At which pressure does the change in volume per atom of AlIn4P5 (Imm2) come to −4.86 %, within 0.30 %? Calculations with MACE-MPA-0 in MACE 0.3.16 answer this. Runs can only be set up at the following settings: 2, 4, 6 and 8 GPa.

At 6 GPa, the first run gives −6.72 %.

At this point the result is too low, but one run cannot show the direction. A second run at 2 GPa yields −2.51 %.

Taking a straight line through the last two points, the target falls at about 4.2 GPa. Running at the nearest setting, 4 GPa, gives −4.72 %.

Since this is within the tolerance, no further runs are needed. In total the search took three runs.